Searching crystals of space group P-4m2 that contain sulfur for a chosen band gap

Using WC in FLEUR, we calculate the band gap of 10 crystals of space group P-4m2 that contain sulfur one at a time until one reaches 0.59 eV, within 0.10 eV. Before these calculations, we relax the crystal structures with PBEsol. For each candidate, the table gives the known mean atomic mass.

```
candidate  mean atomic mass (u)
MgZnS2                     38.5
HfWS4                      81.8
CdHgS2                     94.3
Cd2TeS                     96.1
ZrHfS4                     66.3
Cd2SeS                     84.0
ZnHgS2                     82.5
Zn2TeS                     72.6
ZnBeS2                     34.6
Hg2SeS                    128.1
```

Earlier results on crystals of space group P-4m2 that contain sulfur point to a trend: where the mean atomic mass is higher, the band gap is mostly smaller. This trend guides the choice.

For Hg2SeS, our first candidate, the band gap is 0.00 eV. That is too low, so we turn to a crystal with a lower mean atomic mass: Cd2TeS, with 96.1 u. It gives 0.41 eV. We fit a straight line to the last two results and read off a mean atomic mass of about 82.1 u. Next is HfWS4, whose mean atomic mass of 81.8 u is closest. It gives 0.00 eV. Contrary to the rule of thumb, HfWS4 takes us further from the target. Clearly, the mean atomic mass is not all that counts. Since the value lies below the target, we move to a lower mean atomic mass and take ZrHfS4, at 66.3 u. It yields 0.67 eV. This crystal meets the requirement, and we end the search.